A target mean nearest-neighbour distance among crystals of space group P-6m2

The candidates are 14 crystals of space group P-6m2. The goal is a mean nearest-neighbour distance of 2.77 Å, within 0.02 Å. Each candidate is calculated separately with PBE+D3(BJ) in VASP.

For all candidates, the mean atomic mass is known in advance. It is listed in the following table.

```
candidate,mean atomic mass (u)
TaPtW2Se8,114.62
Ag3BrCl2,79.07
TaAsCl,97.11
NbW2MoSe4S4,83.39
TiMoSe2S2,60.98
NbBi2SbBr2,132.07
GaInTe2,109.94
NbWTeS3,83.42
NbSnS4,56.64
VGaTe4,105.18
VAlTe4,98.05
VInTe4,112.69
WMoI2N2,93.60
VReSe4,92.17
```

Earlier results cover crystals of space group P-6m2. They show that a higher mean atomic mass mostly comes with a larger mean nearest-neighbour distance. The workflow uses this to pick candidates.

Candidate one is VInTe4. It yields 2.85 Å.

The target is lower than this result. The next choice is VGaTe4, whose mean atomic mass is lower, at 105.18 u. It gives 2.76 Å.

This crystal meets the tolerance. The search among candidates is complete.